**Finding a target mean nearest-neighbour distance among crystals of three elements**

Which of 10 crystals of three elements has a mean nearest-neighbour distance of 2.01 Å, within 0.04 Å? We calculate the mean nearest-neighbour distance one candidate at a time with PET-MAD-S 1.6 in UPET 0.3.1.

The table below lists the known mean atomic mass of each candidate.

| candidate | mean atomic mass (u) |
|---|---|
| Ba3BiN (P6_3/mmc) | 127 |
| AlCuSe2 (I-42d) | 62 |
| Hf5SiN8 (I-4) | 74 |
| W2Si3Ge (P4mm) | 87 |
| Na2MgF4 (I4/mmm) | 21 |
| ZrTi4N5 (I4/mmm) | 35 |
| InCuAu2 (Heusler) | 143 |
| AlBiO3 (R3c) | 57 |
| Cd3TeS2 (P-3m1) | 88 |
| SrAgAs (P6_3/mmc) | 90 |

We let earlier results guide the choice: for crystals of three elements, the mean nearest-neighbour distance is mostly larger where the mean atomic mass is higher.

We start with Ba3BiN, which gives 2.92 Å. The result exceeds the target. Next comes ZrTi4N5, whose mean atomic mass is lower at 35 u, and it yields 2.10 Å. Fitting a straight line to the last two results places the target at a mean atomic mass of about 25 u. Na2MgF4, at 21 u, is the closest of those left, and its result is 2.01 Å. This meets the target 2.01 Å, so this crystal is the one we look for. The search ends after three runs.